Among 13 crystals of space group P3m1, a crystal with a minimum direct gap of 0.568 eV, within 0.100 eV, was sought by calculating the minimum direct gap of one candidate after another with MS2 in VASP 6.6.1. All calculations start from geometries that had been relaxed with r2SCAN. For all candidates, the mean atomic mass is known beforehand, as shown below.

| candidate | mean atomic mass (u) |
|---|---|
| Cd4Te2SeS | 102 |
| GaAgSe2 | 84 |
| Mg4TiSiO8 | 22 |
| MgCdSeS | 62 |
| AlInAs2 | 73 |
| Mg2SeS | 40 |
| Al2InBP4 | 38 |
| Zn2SeS | 60 |
| Zn4Te2SeS | 78 |
| AgGaS2 | 60 |
| GaAgO2 | 52 |
| Zn7CdO8 | 44 |
| Si2Ge | 43 |

Earlier results for crystals of space group P3m1 show that those with a higher mean atomic mass mostly have a smaller minimum direct gap, and this trend guided the choice. A calculation for AgGaS2, the first candidate, yields 1.449 eV. Too high a value calls for a higher mean atomic mass, so AlInAs2, with 73 u, follows and gives 0.976 eV. A linear estimate from the two latest results places the target near a mean atomic mass of 84 u. The nearest remaining crystal is GaAgSe2 (84 u), which yields 0.461 eV. A straight line through the last two results puts the target at a mean atomic mass of about 82 u. Of the remaining candidates, Zn4Te2SeS comes closest with 78 u, and it gives 0.596 eV. This crystal is therefore the one that was sought, and the search ended there.